# Search among crystals of space group R-3m for a given minimum direct gap

We seek, among 12 crystals of space group R-3m, one whose minimum direct gap is 3.63 eV within 0.10 eV, calculating the minimum direct gap of one candidate at a time with PBEsol in VASP. Earlier calculations give the following values of formation energy for the candidates.

| candidate | formation energy (eV/atom) |
|---|---|
| Sc3NO3 | -3.0835 |
| SrCa3O4 | -2.9899 |
| LaSb5O12 | -1.8168 |
| KScTe2 | -1.2447 |
| CdPb3Te4 | -0.3417 |
| Sn2SO3 | -1.2865 |
| Ca10As5Br4Cl | -1.6275 |
| Y2AlIn2N5 | -0.8729 |
| Ba2TeS | -1.9418 |
| CaSnN2 | 0.0211 |
| Na6AlGaF12 | -2.8953 |
| Ba2AuClO2 | -2.1385 |

In earlier results for crystals of space group R-3m, the minimum direct gap is mostly smaller where the formation energy is higher. This is used to select among the candidates.

First candidate: Ca10As5Br4Cl, with a minimum direct gap of 1.48 eV. The result falls short of the target. Next: SrCa3O4, whose formation energy is lower (-2.9899 eV/atom). Result: 3.61 eV. The target is 3.63 eV, and this crystal meets it. Total: two runs.